For AlP (zinc blende), the pressure is varied until the minimum direct gap reaches 4.496 eV within 0.010 eV. Each run is a G0W0@PBE calculation in VASP. These calculations start from structures that had already been relaxed with PBEsol. Results are available for 0, 1.5, 3 and 6 GPa, and nowhere in between.

Starting at 0 GPa gives a value of 4.204 eV.
With the first run at an extreme setting and a result below the target, there is no room to go further out. The search continues with 3 GPa and obtains 4.491 eV.
This is within the tolerance, so the search ends here.